Which of these 14 crystals that contain phosphorus has an effective electron mass of 0.355 mₑ, to within 0.010 mₑ? We find out by calculating candidates one after another with LDA in SIESTA 5.4.2. We did not relax the structures in this step. That had already been done with r2SCAN. For each candidate, the minimum direct gap from earlier calculations is listed below.

| candidate | structure | minimum direct gap (eV) |
|---|---|---|
| AlGa6As5P2 | R3m | 0.746 |
| Si2BP | I-42d | 0.305 |
| Ga5As4P | R3m | 0.505 |
| Ag3PS4 | Pmn2_1 | 1.125 |
| AlInP2 | R3m | 1.415 |
| AlIn5As2P4 | P3m1 | 0.353 |
| Al4GaP4N | Imm2 | 0.604 |
| Al4SbAs2P | R3m | 0.696 |
| Si2PN3 | P2_1 | 2.333 |
| Al3GaInP5 | R3m | 1.274 |
| Al2In6AsP7 | P3m1 | 0.895 |
| Ga6As5P | P3m1 | 0.525 |
| AlGa4In3P8 | Pm | 0.958 |
| Ba2Sr2P2O | I4/mmm | 0.598 |

The choice is guided by earlier results for crystals that contain phosphorus, where a larger minimum direct gap usually came with a larger effective electron mass.

The first candidate is Ag3PS4, and its effective electron mass comes out at 0.221 mₑ. Too low. Next is AlInP2, whose minimum direct gap is larger at 1.415 eV, and it gives 0.355 mₑ. This crystal fits the requirement, which wraps up the search after two runs.